Calculations with PBEsol in VASP are used to find the biaxial strain in the (111) plane at which the density of ZnO (zinc blende) comes to 5.61 g/cm³, to within 0.01 g/cm³. Calculations are available only at -1.5, 0, +1.5 and +3 %.

Starting at 0 %, the calculation gives 5.71 g/cm³.

Because stretching a crystal usually lowers its density, a value that is too high points to +1.5 % as the next setting. This run gives 5.61 g/cm³.

This is within the tolerance of the target, and the search ends here.